## Target defect formation energy within a group of sulfur vacancies

Among 12 sulfur vacancies, which one has a defect formation energy of 2.5 eV, within 0.1 eV? PBE+D3(BJ) calculations in VASP are run for one candidate at a time.

From earlier calculations, the candidates have the following values of maximum shift of a host atom.

\begin{tabular}{lrrr}
\hline
candidate & crystal structure & defect & max. shift of a host atom (Å) \\
\hline
ZrHfSe3S & P3m1 & S vacancy, cell of 23 atoms & 0.075 \\
Mo4SeS7 & Pm & S vacancy (site 3 of 7), cell of 23 atoms & 0.058 \\
TiMoS4 & P-6m2 & S vacancy (next to 3 Ti), cell of 23 atoms & 0.579 \\
In2SeS & P-3m1 & S vacancy, −1.5\% biaxial strain in the (0001) plane, cell of 31 atoms & 0.253 \\
SiSnSe2S2 & Pm & S vacancy (next to 2 Si and 1 Sn), cell of 23 atoms & 1.325 \\
WMoSe2S2 & P3m1 & S vacancy (site 4 of 4), cell of 35 atoms & 0.043 \\
WMoTeS3 & P3m1 & S vacancy (site 1 of 3), cell of 23 atoms & 0.042 \\
Sn2TeS3 & P3m1 & S vacancy (site 1 of 3), cell of 23 atoms & 0.640 \\
InSb3S6 & R3m & S vacancy (site 1 of 6), cell of 29 atoms & 0.168 \\
Mo4Se3S5 & P3m1 & S vacancy (site 4 of 5), cell of 35 atoms & 0.078 \\
W2MoTeS5 & Cm & S vacancy (site 1 of 5), cell of 26 atoms & 0.079 \\
Bi4SeS & P-3m1 & S vacancy, cell of 35 atoms & 0.206 \\
\hline
\end{tabular}

For sulfur vacancies, earlier results indicate that the defect formation energy is mostly lower where the maximum shift of a host atom is larger. The search uses this to decide which candidate to try.

The first candidate is the S vacancy in Mo4SeS7. Its defect formation energy is 3.4 eV.

The result is above the target. The S vacancy in TiMoS4 has a larger maximum shift of a host atom (0.579 Å) and is tried next. It gives 1.8 eV.

The last two results, joined by a straight line, point to a maximum shift of a host atom of about 0.351 Å. The S vacancy in In2SeS, at 0.253 Å, is the closest left. It gives 2.5 eV.

This is the crystal searched for. The search ends.